We search for the strain along [110] under uniaxial stress that brings the volume per atom of LaTeCl (P4/nmm) to 28.399 Å³ ± 0.030 Å³. All runs use r2SCAN in VASP. The available settings are -3.6, -2.4, -1.2 and 0 %. No other settings can be run.

First run: 0 %, giving 28.768 Å³. The value so far is too high. Since stretching a crystal usually gives it more volume, the next setting is -2.4 %. It gives 28.393 Å³. This lies within the tolerance. The search stops here, after two runs. For exactly 28.399 Å³, interpolation between runs gives a setting of about -2.36 %.